ReO3 (ReO3 type): finding the strain along [110] under uniaxial stress that gives the wanted minimum optical phonon frequency

This report tracks a search: we vary the strain along [110] under uniaxial stress for ReO3 (ReO3 type) until its minimum optical phonon frequency reaches 367.0 cm⁻¹ within 0.5 cm⁻¹, calculating with PBEsol in Quantum ESPRESSO 7.5. At present the workflow accepts just the settings -2.25, -1.5, -0.75 and 0 %.

We start at 0 % and get 368.8 cm⁻¹. At the outermost setting the first run gives a value that is too high. The remaining candidates all lie on one side, and the next run, with −0.75 %, gives 366.8 cm⁻¹. This is within the tolerance, so the search ends.